Among 15 crystals that contain cadmium, a crystal with an effective hole mass of 0.181 mₑ is sought, with a tolerance of 0.040 mₑ. Each candidate is calculated in turn, using rev-vdW-DF2 in CP2K 2026.2. The table below lists the band gap for each candidate. The values come from earlier calculations.

```
candidate,band gap (eV)
CdSnS2 (P-4m2),0.653
CdPb4Te4Se (R3m),0.625
ZnCdAsPS6 (P1),1.465
Ca2CdC3N6 (C2/m),2.807
CdPSe3 (R-3),1.025
Zn3CdTe4 (P-43m),0.830
AlGaCdS4 (I-4),2.275
Cd2SeS (P-4m2),0.575
CaCd2C3N6 (C2/m),2.494
Zn2Cd2SeS3 (P3m1),0.930
Cd2Pb2SeS3 (P3m1),1.097
Cd5PbSe3S3 (P3m1),0.791
CdPbS2 (P-4m2),1.022
ZnCd3Te4 (P3m1),0.432
ZnCd4HgS6 (Pm),0.620
```

Among crystals that contain cadmium, a larger band gap mostly goes with a larger effective hole mass, as earlier results show. The search uses this to choose the next candidate. The first candidate, CdPSe3, gives 0.942 mₑ. Since the result is too high, ZnCd3Te4 is chosen next for its smaller band gap of 0.432 eV. It yields 0.125 mₑ. A straight line through the last two results puts the target at a band gap of about 0.473 eV. Of the crystals left, Cd2SeS comes nearest (0.575 eV) and gives 0.188 mₑ. The target was 0.181 mₑ, and this result lies within the tolerance. This crystal is therefore the one that was sought.